The search covers 15 crystals of space group P2, with a target band gap of 3.265 eV and a tolerance of 0.100 eV. The band gap of one candidate at a time is calculated with PBEsol in GPAW.

The table lists the mean nearest-neighbour distance of the candidates, as obtained in earlier calculations.

| candidate | mean nearest-neighbour distance (Å) |
|---|---|
| HfTaMoSi6 | 2.56 |
| HfTi2SnO8 | 1.95 |
| ZrTiMoSi6 | 2.55 |
| GeSn | 2.78 |
| HfTi2GeO8 | 1.92 |
| GeSn3Pb4 | 2.79 |
| MgTa2SiO8 | 1.87 |
| ZrHfTi2O8 | 1.95 |
| AlCuW2O8 | 1.87 |
| Si4GeSn3 | 2.48 |
| GaInSbAs | 2.58 |
| SiGeSnSe6 | 2.35 |
| SiGeO4 | 1.67 |
| Hf2Ti2CN | 2.13 |
| HfSiGePbO8 | 1.89 |

As a guide, earlier data on crystals of space group P2 show that the band gap is mostly smaller for those whose mean nearest-neighbour distance is larger.

The first candidate is GeSn3Pb4, with a calculated band gap of 0.000 eV.

The value lies below the target, so HfTi2SnO8, whose mean nearest-neighbour distance is smaller at 1.95 Å, is calculated next. It gives 3.130 eV.

A linear estimate based on the last two results points to a mean nearest-neighbour distance of about 1.91 Å, and HfTi2GeO8, the nearest remaining candidate at 1.92 Å, yields 2.825 eV.

The result of HfTi2GeO8 did not follow the working rule and moved away from the target. Other factors besides the mean nearest-neighbour distance are involved, and further candidates are calculated. Since the value falls short of the target, a crystal with a smaller mean nearest-neighbour distance is chosen next. This is MgTa2SiO8, at 1.87 Å, which gives 3.300 eV.

The result agrees with the target of 3.265 eV within the tolerance. The search ends with this crystal.